# Setting the maximum zone-centre phonon frequency without LO shift of TiSe2 (single layer) by biaxial strain in its plane

At which biaxial strain in its plane does the maximum zone-centre phonon frequency without LO shift of TiSe2 (single layer) come to 328 cm⁻¹, within 1 cm⁻¹? Calculations with PBEsol in GPAW 26.7.0 answer this. Runs are available only at the following settings: -3, -1.5, 0 and +1.5 %.

A first calculation at 0 % returns 310 cm⁻¹. The result is below the target. A second run at +1.5 % is needed to see which way to go, and it gives 300 cm⁻¹. Drawing a straight line through the last two points puts the target near −2.7 %. The run at −3 %, the closest available setting, gives 328 cm⁻¹. The target of 328 cm⁻¹ is met at −3 %, with 328 cm⁻¹.